The maximum zone-centre phonon frequency without LO shift of crystals that contain arsenic: locating a chosen value

Which of 12 crystals that contain arsenic has a maximum zone-centre phonon frequency without LO shift of 327.1 cm⁻¹, within 20.0 cm⁻¹? The maximum zone-centre phonon frequency without LO shift is calculated with GFN1-xTB in tblite for one candidate at a time. Values of the mean nearest-neighbour distance for all candidates are available from earlier calculations and appear below.

| candidate | structure | mean nearest-neighbour distance (Å) |
|---|---|---|
| Al5As4P | Imm2 | 2.39 |
| AlB3As2N2 | Cm | 1.77 |
| Al7As3P4 | Cm | 2.39 |
| In5SbAs4 | I-4m2 | 2.66 |
| AlB3As2P2 | R3m | 2.06 |
| Al3As2P | P6_3mc | 2.39 |
| Ga5SbAs4 | Cm | 2.51 |
| Al3Ga3SbAs5 | Cm | 2.45 |
| Ga2InBAs4 | Pm | 2.28 |
| AlIn2As2P5 | R3m | 2.37 |
| Al4In3As3P4 | R3m | 2.43 |
| Al8BiAs7 | Pmm2 | 2.46 |

Earlier results for crystals that contain arsenic show that those with a larger mean nearest-neighbour distance mostly have a lower maximum zone-centre phonon frequency without LO shift, which guides the choice among these candidates. The first candidate is Al4In3As3P4, and its maximum zone-centre phonon frequency without LO shift comes out as 417.3 cm⁻¹. Too high a result calls for a larger mean nearest-neighbour distance, and Ga5SbAs4, with 2.51 Å, gives 226.2 cm⁻¹. Taking a straight line through the last two results, a mean nearest-neighbour distance of about 2.47 Å should meet the target. This makes Al8BiAs7, at 2.46 Å, the next choice, and it gives 359.2 cm⁻¹. Taken together, the results so far and the rule guiding the search place the sought crystal at a mean nearest-neighbour distance between 2.46 Å and 2.51 Å. None of the candidates not yet computed falls in that range, so the search closes after three runs without a match. The nearest value came from Al8BiAs7, at 359.2 cm⁻¹.